## Looking through crystals of space group Cm for the right minimum direct gap

The aim here is to find, among 11 crystals of space group Cm, one with a minimum direct gap of 2.0 eV to within 0.1 eV. Each candidate gets its own PW91 calculation in SIESTA 5.4.2, one after the other. For the geometry, we relied on structures relaxed earlier with PBE. Here is the mean atomic mass of each candidate, which we already know:

```
candidate   mean atomic mass (u)
Zn2Cd2HgS5                    72
MgZnSn2O6                     42
ScGa3O6                       35
Al3GaIn4N8                    45
Zn4Cd4Te7S                   102
ZnSn2PbO6                     61
AlGa4As5                      68
Ge2SnTe2Se                   100
MgZnO2                        30
Ge2Bi2Te4S                   123
Sc2Ge2Te4S                    86
```

We lean on earlier results for crystals of space group Cm, in which a higher mean atomic mass mostly goes together with a smaller minimum direct gap.

The first candidate is Sc2Ge2Te4S, and it gives 0.6 eV.

Since we fell short, the next candidate is MgZnO2, whose mean atomic mass is lower at 30 u. It comes out at 2.0 eV.

With that, we have found the crystal we wanted, and no further candidates need checking.